**The mean nearest-neighbour distance of SiC (P6_3mc) as a function of biaxial strain in the (10-10) plane**

The question is which biaxial strain in the (10-10) plane gives SiC (P6_3mc) a mean nearest-neighbour distance of 1.877 Å, within 0.001 Å. Runs at several settings with PBEsol in GPAW answer it. For reference, the available settings are -1.5, -1, -0.5 and 0 %, and no others.

Starting at −0.5 %, the calculation gives 1.882 Å. A value that is too high calls for a change of setting, and stretching a crystal usually moves its atoms apart. The next choice is −1.5 %, with a result of 1.871 Å.

A linear estimate based on the two most recent runs points to about −0.95 %. Running at the nearest setting, −1 %, gives 1.877 Å. The result meets the target within the tolerance, which ends the search after three runs.